The pressure is varied for Ga2InBN4 (P3m1). The aim is a minimum direct gap of 2.781 eV, with a tolerance of 0.010 eV. GPAW computes each run with PBE0@PBE. The structures used here come from a relaxation with r2SCAN. The search is limited to the settings 0, 4, 8 and 12 GPa.

At 0 GPa, the first run yields 2.708 eV. An extreme setting was tried first. The value there is too low. Only one direction is left open. Setting 4 GPa is run next. It yields 2.783 eV. The result is close enough to 2.781 eV. No further run is needed. Interpolated between runs, the exact target of 2.781 eV lies near 3.89 GPa.